# Searching crystals of space group Pm-3m for a given density

Exercise: which of 11 crystals of space group Pm-3m has a density of 7.5 g/cm³, within 0.2 g/cm³? The density is calculated with r2SCAN in the unnamed plane-wave code, one candidate at a time. Each candidate's mean atomic mass is available from the start:

| candidate | mean atomic mass (u) |
|---|---|
| Ca3VO4 | 29.40 |
| Ca3GeS | 44.98 |
| Sc4Se3S | 56.10 |
| Zr3NbN4 | 52.83 |
| CaCd3O4 | 55.16 |
| Ge3SnSe4 | 81.56 |
| ZrTi3N4 | 36.36 |
| V4N3O | 32.72 |
| Y3InO | 79.51 |
| Lu3ZrP4 | 92.50 |
| La4MgIn3Ag8 | 111.71 |

Earlier results for crystals of space group Pm-3m show that a higher mean atomic mass mostly goes with a higher density. This guides the choice.

The first candidate is Y3InO, with a density of 6.1 g/cm³.

The result is below the target, so we move to a higher mean atomic mass and take La4MgIn3Ag8, at 111.71 u. Result: 7.9 g/cm³.

Since the value is too high, Lu3ZrP4 follows, its mean atomic mass being lower at 92.50 u. It yields 7.6 g/cm³.

This is the crystal sought, found after three runs.